The lattice parameter a of ZrHfW2Mo2 (Imm2) as a function of pressure: locating a target value

At what pressure does the lattice parameter a of ZrHfW2Mo2 (Imm2) reach 5.32 Å, to within 0.01 Å? We answer this with r2SCAN calculations in VASP. Calculations are available only at 0, 3, 6 and 9 GPa, so the answer has to be one of these settings.

At 9 GPa, the starting point, the result is 5.27 Å.

Because pressure usually shortens the lattice parameters and the current value is too low, the search moves to 3 GPa. The result there is 5.32 Å. This is within the tolerance, so the search ends here.